The search covers 14 crystals of four elements, with a target effective hole mass of 2.500 mₑ and a tolerance of 0.100 mₑ. Calculations are made with r2SCAN in GPAW, one candidate at a time.

From previous calculations, the band gap is available for each candidate. These values are given below.

```
candidate    structure  band gap (eV)
HfTiPb2O6          R3m           2.95
AlInAg2Te4         I-4           1.06
CdAgAsS3            Cc           1.93
In2Ag2Te3S          C2           0.57
AlIn3Ag4Te8         C2           0.76
CaMg2CdO4           Cm           2.30
Sc2AlIn3N6        Amm2           1.66
Sc2ZrPbO6          R32           2.77
Sc2AlInN4         Cmmm           1.36
Zn3CdSeS3          R3m           1.99
Y2In3BN6            Cm           0.88
SrCaC2O6        Pmc2_1           5.50
Lu3Al4InO12         R3           3.91
CuSiAsS            R3m           0.38
```

Among crystals of four elements, a larger band gap has mostly been found together with a larger effective hole mass in earlier calculations, and the search is guided accordingly. First, Sc2ZrPbO6 is calculated. Its effective hole mass is 2.939 mₑ. This is too high, so a crystal with a smaller band gap is taken next: CaMg2CdO4, with 2.30 eV. It gives 2.442 mₑ. With 2.442 mₑ, CaMg2CdO4 meets the target of 2.500 mₑ. In all, two runs were made.